We search 12 films with (11-20) faces for one with an electron affinity of 3.03 eV (to within 0.08 eV), calculating candidates one by one with PW91 in GPAW 26.7.0. All structures had been relaxed with r2SCAN before these calculations. For each candidate, the band gap is already known from earlier calculations:

| candidate | crystal structure | film | band gap (eV) |
|---|---|---|---|
| ZnSiN2(11-20) | P3m1 | 4.6 Å | 1.157 |
| AlInSbP(11-20) | R3m | 6.5 Å | 0.488 |
| HfSiC2(11-20) | P3m1 | 10.1 Å | 1.314 |
| Mg2TeSe(11-20) | – | 8 Å, Te at the surface | 2.699 |
| MgO(11-20) | wurtzite | 16.5 Å | 3.272 |
| InSb(11-20) | wurtzite | 4.7 Å | 1.453 |
| KCrS2(11-20) | R-3m | 7.2 Å | 0.186 |
| MgSe(11-20) | – | 8 Å, Se at the surface | 2.869 |
| B3SbAs2(11-20) | P3m1 | 7.0 Å | 0.382 |
| GeSn2Te2Se(11-20) | P3m1 | 8.5 Å | 0.790 |
| Mg2SeS(11-20) | – | 8 Å, S at the surface | 3.037 |
| Zn2BeSeS2(11-20) | P3m1 | 3.7 Å | 3.237 |

Since earlier results for films with (11-20) faces mostly pair a larger band gap with a smaller electron affinity, we choose candidates accordingly.

We start with Mg2SeS(11-20), which gives 3.45 eV. The result is above the target. Next is MgO(11-20), with a larger band gap of 3.272 eV, giving 2.39 eV. A linear estimate from the last two points suggests a band gap near 3.130 eV. Of those left, Zn2BeSeS2(11-20), at 3.237 eV, comes closest and yields 3.06 eV. This crystal is the one we were looking for, and the search ends here after three runs.